## Screening crystals of space group Pmn2_1 that contain phosphorus for a given formation energy

Among 8 crystals of space group Pmn2_1 that contain phosphorus, one with a formation energy of -0.95 eV/atom, within 0.09 eV/atom, is sought. Calculations use SevenNet-0 in SevenNet, for one candidate at a time. The following table lists the mean nearest-neighbour distance of the candidates. All values come from earlier calculations.

```json
[
  {"candidate": "Cs3KP2O6F2", "mean nearest-neighbour distance (Å)": 1.97},
  {"candidate": "Ru2AsP", "mean nearest-neighbour distance (Å)": 2.40},
  {"candidate": "CsK3P2O6F2", "mean nearest-neighbour distance (Å)": 1.93},
  {"candidate": "GaInSbP", "mean nearest-neighbour distance (Å)": 2.53},
  {"candidate": "FePI", "mean nearest-neighbour distance (Å)": 2.40},
  {"candidate": "Mo2AsP", "mean nearest-neighbour distance (Å)": 2.49},
  {"candidate": "Al2PBr", "mean nearest-neighbour distance (Å)": 2.36},
  {"candidate": "ScMnNi2P2", "mean nearest-neighbour distance (Å)": 2.36}
]
```

Earlier results for crystals of space group Pmn2_1 that contain phosphorus show that those with a larger mean nearest-neighbour distance mostly have a higher formation energy. This guides the choice of candidate. The search begins with Mo2AsP, which gives a formation energy of -0.53 eV/atom. The result is too high. We turn to a smaller mean nearest-neighbour distance and choose Ru2AsP (2.40 Å). It yields -0.45 eV/atom. Ru2AsP does not follow the rule of thumb. Its result is further from the target. Other factors besides the mean nearest-neighbour distance must matter. We go on. Since the result is too high, ScMnNi2P2 comes next. Its mean nearest-neighbour distance of 2.36 Å is smaller. The calculation gives -0.90 eV/atom. The crystal matches the target within the tolerance. The search ends.